# Setting the strain along [0001] under uniaxial stress to reach a chosen volume per atom in NaInO2 (R-3m)

We want to find the strain along [0001] under uniaxial stress at which the volume per atom of NaInO2 (R-3m) reaches 12.44 Å³, within 0.01 Å³. We answer this with calculations using PBE+D4 in VASP 6.6.1. The runs are limited to -2.25, -1.5, -0.75 and 0 %.

We start at -0.75 %. The result is 12.56 Å³. It is known that stretching a crystal usually gives it more volume. The current value is too high, so the next setting was -1.5 %. This run gave 12.50 Å³. We draw a straight line through the last two results. It meets the target at about -2.25 %. So we run at -2.25 %, the closest available setting, and get 12.44 Å³. This is within the tolerance, and the search is finished.